Which of 11 crystals that contain molybdenum has a mean nearest-neighbour distance of 2.64 Å, within 0.02 Å? The mean nearest-neighbour distance is calculated with r2SCAN+rVV10 in VASP, one candidate at a time.

We already know the mean atomic mass of every candidate. The values are listed here.

| candidate | mean atomic mass (u) |
|---|---|
| MoAs2 (I4/mmm) | 82 |
| TiMoTe2S2 (P-6m2) | 77 |
| TaMoS4 (Pmmn) | 68 |
| Ti2MoSe6 (C2/m) | 74 |
| HfMoTeSe3 (P3m1) | 106 |
| NbMo3S8 (Imm2) | 53 |
| La2WMoN6 (Pmm2) | 64 |
| W3MoS8 (Imm2) | 75 |
| TlMo2BiO6 (Pmm2) | 70 |
| ReMo3Se8 (Pmm2) | 92 |
| Ti2MoSn2Se10 (C2) | 81 |

The choice follows a trend seen in earlier results for crystals that contain molybdenum. Those with a higher mean atomic mass mostly have a larger mean nearest-neighbour distance.

1. The first candidate is TiMoTe2S2. Its mean nearest-neighbour distance comes out at 2.60 Å.
2. This lies below the target. We therefore try Ti2MoSn2Se10, whose mean atomic mass is higher, at 81 u. Its result is 2.58 Å.
3. For Ti2MoSn2Se10, the value moved away from the target, contrary to the rule of thumb. The mean atomic mass alone does not decide the result. We continue. Since the result is too low, ReMo3Se8 comes next. Its mean atomic mass of 92 u is higher. The calculation gives 2.52 Å.
4. The result for ReMo3Se8 moved away from the target. This goes against the rule of thumb. So the mean atomic mass is not all that counts. The search goes on. Since the result is too low, HfMoTeSe3 comes next. Its mean atomic mass of 106 u is higher. The calculation gives 2.64 Å.

This is the crystal that was sought.